Setting the share of O replaced by S for a given formation energy of YCd4SbO4 (P4/mmm)

For YCd4SbO4 (P4/mmm), the share of O replaced by S is to be found at which the formation energy comes to -0.9575 eV/atom, with a tolerance of 0.0300 eV/atom. The runs are done with PBE in CP2K. No settings other than 0, 25, 50, 75 and 100 % are accessible for the runs.

The search is started at 100 %, where -0.6443 eV/atom results. Too high a value was returned by the first run, made at an extreme setting. This left settings on a single side, of which 50 % was taken next. It gave -0.7624 eV/atom. The last step went the right way but not far enough, so 25 % is tried next. It gives -0.9755 eV/atom. The target of -0.9575 eV/atom is reached within the tolerance. No further settings were tried. Interpolation between the runs places exactly -0.9575 eV/atom at about 27.1 %.